# Strain along [110] under uniaxial stress needed for a given volume per atom in PbS (rock salt)

Runs with LDA in VASP are used to find the strain along [110] under uniaxial stress at which PbS (rock salt) reaches a volume per atom of 25.18 Å³. A deviation of up to 0.02 Å³ is accepted. We can run at -1.5, 0, +1.5 and +3 %. No other settings are possible.

We start at 0 %. The result is 25.06 Å³. So far the result is too low. Since stretching a crystal usually gives it more volume, the next run uses +1.5 %. The result is 25.18 Å³. This falls within the tolerance of the target value, 25.18 Å³. The search ends after two runs.